The share of Sb replaced by As is varied until the calculated mean nearest-neighbour distance of BSb (zinc blende) comes within 0.010 Å of 2.093 Å. All runs use LDA in CP2K. The admissible settings for a run are limited to 0, 25, 50, 75 and 100 %.

The initial run is made at 100 % and gives 2.048 Å. The value from the first run was too low, and that run already used an extreme setting. So the search can only go one way. 50 % comes next and gives 2.123 Å. A straight line through the last two runs reaches the target at about 70 %. The nearest available setting, 75 %, gives 2.088 Å. This satisfies the tolerance. In total the search comprised three runs.